The band gap of W3SeS5 (Cm) should reach 1.035 eV, within 0.010 eV. The biaxial strain in the (001) plane needed for this is found by HSE06@PBE calculations in GPAW 26.7.0. All structures had been relaxed with PBE+D3(BJ) before these calculations. Only the settings 0, +1, +2 and +3 % are accessible to the calculations.

We start at +1 % and obtain 1.290 eV. The value is too high. With a single run the direction is unclear, so a second run is made at 0 %. It gives 1.315 eV. The direction was wrong. A run on the other side, at +2 %, gives 1.245 eV. The direction was right, the step too short. A run further on, at +3 %, gives 1.035 eV. The result is within tolerance, which ends the search after four runs.